The aim is to find the biaxial strain in the (11-20) plane at which the mean nearest-neighbour distance of In3CoCu (P3m1) reaches 2.69 Å, within 0.01 Å. Calculations with MACE-MPA-0 in MACE are used. Calculations are available only at -1, 0, +1 and +2 %.

We start at 0 % and obtain 2.65 Å.

Because stretching a crystal usually moves its atoms apart, a value that is too low points to the next setting, +2 %. It gives 2.69 Å.

This is within tolerance of the target, 2.69 Å, and the search ends after two runs.